Which of 14 crystals that contain aluminium comes to a minimum direct gap of 6.649 eV, within 0.100 eV? Calculations with PBEsol in VASP, made one candidate at a time, answer this.

Earlier calculations give the formation energy for every candidate, as shown below.

```
candidate	structure	formation energy (eV/atom)
InAlN2	P-6m2	-0.41
AlGa2InP4	Pm	-0.37
AlGaBAs3	P3m1	-0.06
Al5In3Sb8	Cm	-0.09
AlCuAs2P2	C2	-0.10
MgAl2Se2S2	I4_1md	-1.08
AlBAs2	Cm	0.13
Al4Sb2AsP	R3m	-0.24
Al3As2N	I-4m2	-0.50
Al3InN4	I4/mmm	-0.83
Ti2AlNi2Sb	R3m	-0.60
KAlF4	Cmmm	-3.28
Cs2NaAlH6	Fm-3m	-0.28
Ca2AlSbO6	Fm-3m	-2.60
```

Among crystals that contain aluminium, a higher formation energy has mostly gone with a smaller minimum direct gap in earlier results. This guided the choice of candidates.

1. A first calculation for AlCuAs2P2 gave 1.106 eV.
2. With the result too low, a lower formation energy was called for, and Ca2AlSbO6 (−2.60 eV/atom) came next, giving 2.685 eV.
3. The value was too low. KAlF4 has a lower formation energy (−3.28 eV/atom) and gave 6.648 eV.

With this result inside the tolerance, this crystal is the one sought, found after three runs.